Using PET-OMAD-S in UPET, we search for the pressure at which the density of GaIn2BN4 (Cm) equals 6.453 g/cm³, give or take 0.010 g/cm³. Since calculations could be done at 0, 2, 4 and 6 GPa only, the question must be answered among these values.

The search opens with a run at 0 GPa, which gives 6.369 g/cm³.

The value so far is too low. Since pressure raises the density, the next setting to try is 2 GPa, which gives 6.451 g/cm³. This meets the target: at 2 GPa the result is 6.451 g/cm³, after two runs in all.